This page records a search among 10 crystals of space group P4mm that contain platinum for a net spin moment per atom of 1.07 μB (tolerance 0.03 μB). Calculations were done one by one with PBEsol in SIESTA.

For each candidate, the density of states near the Fermi level from earlier calculations is as follows.

\begin{tabular}{lr}
\hline
candidate & DOS within 0.2 eV of the Fermi level (states/eV per atom) \\
\hline
Co2NiPt & 1.2 \\
Fe2Ni3Pt3 & 0.8 \\
Fe2Pd3Pt3 & 1.0 \\
MnFeNi3Pt3 & 0.8 \\
Fe2Co3Pt3 & 0.8 \\
MnCoNi3Pt3 & 1.2 \\
Fe3NiPt & 0.8 \\
MnCoPtRu & 1.1 \\
Co3Cu3Pt2 & 0.9 \\
MnNi3PdPt3 & 1.3 \\
\hline
\end{tabular}

In earlier results for crystals of space group P4mm that contain platinum, the net spin moment per atom is mostly smaller when the density of states near the Fermi level is higher. This trend guides the choice.

1. For Fe2Co3Pt3, the first one I calculated, the net spin moment per atom is 1.45 μB.
2. Above the target, so I went to a higher density of states near the Fermi level. Fe2Pd3Pt3 (1.0 states/eV per atom) gives 1.08 μB.

That matches the target of 1.07 μB within the tolerance, so this crystal is the one, found after two runs.